Target for Al4SbAsP2 (P-42m): a minimum direct gap of 0.33 eV, within 0.02 eV. I vary the strain along [110] under uniaxial stress and calculate each setting with revPBE in FLEUR MaX-R8.1. The geometries come from an earlier relaxation with PBE. Runs are possible at -3.6, -2.4, -1.2 and 0 % only, so I have to work with those points.

Run 1, at 0 %, gives 0.64 eV. With the first run at an end of the range and its value too high, only settings on one side remain. I tried −2.4 % and got 0.44 eV. The linear estimate from the last two runs is about −3.7 %. Nearest setting available: −3.6 %. Result: 0.32 eV. Close enough to 0.33 eV. I stop the search after three runs.